Searching crystals that contain platinum for a given maximum zone-centre phonon frequency without LO shift

The task is to pick, from 11 crystals that contain platinum, a crystal whose maximum zone-centre phonon frequency without LO shift is 175.24 cm⁻¹, within 9.00 cm⁻¹. The maximum zone-centre phonon frequency without LO shift is computed with PBEsol in VASP, one candidate after another. For each candidate we already have the mean nearest-neighbour distance from earlier calculations:

| candidate | structure | mean nearest-neighbour distance (Å) |
|---|---|---|
| ZnPt | P4/mmm | 2.65 |
| BaInPt | P-6m2 | 2.97 |
| LiPtSi | half-Heusler | 2.46 |
| Rb2Pt3S4 | Fmmm | 2.60 |
| PtReSb | half-Heusler | 2.67 |
| Fe2PtSn | F-43m | 2.66 |
| PtTe2 | CdI2 type | 2.69 |
| Na2PtI6 | Fm-3m | 2.93 |
| CuPt | R-3m | 2.64 |
| PtMo | WC type | 2.76 |
| PtRhSi | half-Heusler | 2.43 |

Earlier results for crystals that contain platinum suggest that a larger mean nearest-neighbour distance usually goes with a lower maximum zone-centre phonon frequency without LO shift, and we use that to guide the choice.

Starting with PtRhSi, the calculated maximum zone-centre phonon frequency without LO shift is 363.94 cm⁻¹. Too high, so the next choice is PtTe2, whose mean nearest-neighbour distance is larger at 2.69 Å. The result is 170.44 cm⁻¹. This crystal matches the target within tolerance, which ends the search.